**Screening crystals with the spinel structure for a target maximum zone-centre phonon frequency without LO shift**

The question is which of 8 crystals with the spinel structure has a maximum zone-centre phonon frequency without LO shift of 743.7 cm⁻¹, within 10.0 cm⁻¹. The maximum zone-centre phonon frequency without LO shift is calculated one candidate at a time with SevenNet-l3i5 in SevenNet.

For each candidate, the bulk modulus is already available from earlier calculations. These values are collected in the following table.

<table>
<tr><th>candidate</th><th>bulk modulus (GPa)</th></tr>
<tr><td>ZnIn2O4</td><td>140.9</td></tr>
<tr><td>Mn2NiSe4</td><td>18.2</td></tr>
<tr><td>ZnAl2O4</td><td>191.4</td></tr>
<tr><td>Mn2SiO4</td><td>170.7</td></tr>
<tr><td>Sc2ZnO4</td><td>144.2</td></tr>
<tr><td>Mn2GeO4</td><td>159.2</td></tr>
<tr><td>ZnGa2O4</td><td>168.7</td></tr>
<tr><td>Ti2FeS4</td><td>99.2</td></tr>
</table>

For crystals with the spinel structure, earlier results link the bulk modulus and the maximum zone-centre phonon frequency without LO shift. Where the bulk modulus is higher, the maximum zone-centre phonon frequency without LO shift is mostly higher. This guides the selection. The calculation for ZnGa2O4 comes first. It yields 646.5 cm⁻¹. The target is higher than this result. A candidate with a higher bulk modulus is therefore chosen. ZnAl2O4, at 191.4 GPa, gives 746.8 cm⁻¹. This is the crystal that was looked for. No further candidates need to be checked.